Here we search among 16 crystals of two elements for an elastic constant C11 of 833 GPa. A result within 20 GPa counts as a match. We calculate the candidates one after another with LDA in VASP 6.6.1. Here are the candidates together with their volumes per atom, taken from earlier calculations.

```
candidate	volume per atom (Å³)
Si3Sn (P-4m2)	22.86
CaLi2 (cubic Laves)	25.58
CdTe (wurtzite)	33.14
AlCu (CsCl type)	12.57
TaN (P-62m)	11.08
BN (zinc blende)	5.76
Al3W2 (I4/mmm)	14.95
KCl (CsCl type)	24.12
LiCl (rock salt)	15.38
CdS (zinc blende)	24.05
InP (R-3m)	24.85
Na2S (antifluorite)	21.63
ZnSe (wurtzite)	21.73
LiI (rock salt)	24.54
Li3Cd (Fm-3m)	16.54
RuSi (CsCl type)	12.18
```

Among crystals of two elements, a larger volume per atom mostly goes together with a lower elastic constant C11, as earlier results show. This gives us a useful hint for choosing the next candidate.

Our first choice is LiCl, and the calculation gives 77 GPa. Too low, so next comes BN with a smaller volume per atom of 5.76 Å³, giving 822 GPa. That is within the tolerance, which means we have found the crystal we wanted.